# Finding the strain along [110] under uniaxial stress that gives K2HgO2 (I4/mmm) a set volume per atom

The task: find the strain along [110] under uniaxial stress that gives K2HgO2 (I4/mmm) a volume per atom of 20.98 Å³, within 0.01 Å³. We calculate with PBEsol in VASP. We can run the calculation only at -1, -0.5, 0, +0.5 and +1 %.

The search starts at +0.5 %, with a result of 21.20 Å³. Here stretching a crystal usually gives it more volume. Our result is too high, so −0.5 % is the sensible next step. It yields 21.05 Å³. The linear estimate from the last two runs is about −0.97 %. The nearest setting we can use is −1 %. The result is 20.98 Å³. This is close enough. We end the search here.